# Selecting from crystals that contain lead by formation energy

We have 10 crystals that contain lead and want one with a formation energy of -1.567 eV/atom, within 0.080 eV/atom. The formation energy is calculated for one candidate at a time, with PBEsol using the unnamed plane-wave code.

The table below lists the mean nearest-neighbour distance of each candidate, taken from earlier calculations.

```json
[
  {"candidate": "BaTi2PbO6 (R3m)", "mean nearest-neighbour distance (Å)": 2.0240},
  {"candidate": "Pb3TeSe2 (C2/c)", "mean nearest-neighbour distance (Å)": 3.0613},
  {"candidate": "SrMgMoPbO6 (I-4)", "mean nearest-neighbour distance (Å)": 2.0650},
  {"candidate": "MgPb2TeO6 (Fm-3m)", "mean nearest-neighbour distance (Å)": 2.1187},
  {"candidate": "Zn3PbS4 (P3m1)", "mean nearest-neighbour distance (Å)": 2.3774},
  {"candidate": "PbSe (CsCl type)", "mean nearest-neighbour distance (Å)": 3.2052},
  {"candidate": "SnPb3S4 (Cmmm)", "mean nearest-neighbour distance (Å)": 2.9128},
  {"candidate": "PbSO4 (Pmn2_1)", "mean nearest-neighbour distance (Å)": 1.6496},
  {"candidate": "Ca3PbSe4 (Pmmm)", "mean nearest-neighbour distance (Å)": 2.9453},
  {"candidate": "PbZrO3 (P4mm)", "mean nearest-neighbour distance (Å)": 2.1311}
]
```

Since earlier results for crystals that contain lead show that a larger mean nearest-neighbour distance mostly goes with a higher formation energy, we can use the mean nearest-neighbour distance to guide the choice.

1. First we calculate Zn3PbS4 and obtain -0.652 eV/atom.
2. This is too high, so a crystal with a smaller mean nearest-neighbour distance comes next: PbSO4, with 1.6496 Å. It gives -1.516 eV/atom.

That is close enough to -1.567 eV/atom, and the search ends with this crystal.